This search asks which biaxial strain in its plane gives ZrTiSeS3O2 (single layer) a band gap of 0.960 eV, to within 0.040 eV. Each step is a PBEsol calculation in VASP 6.6.1. Only the settings 0, +1, +2 and +4 % are available for calculation.

A first calculation at 0 % yields 0.611 eV.

The search starts at an extreme setting, and the value there is too low. That leaves only one direction to go. Setting +2 % comes next and yields 0.847 eV.

That step helped but fell short, and the next run goes further, to +4 %, yielding 1.022 eV.

The target of 0.960 eV lies between the results for +2 % and +4 %, two neighbouring settings, yet neither result falls within the tolerance. The closer one is +4 %, with 1.022 eV. A straight line between the two results reaches the target at about +3.3 %.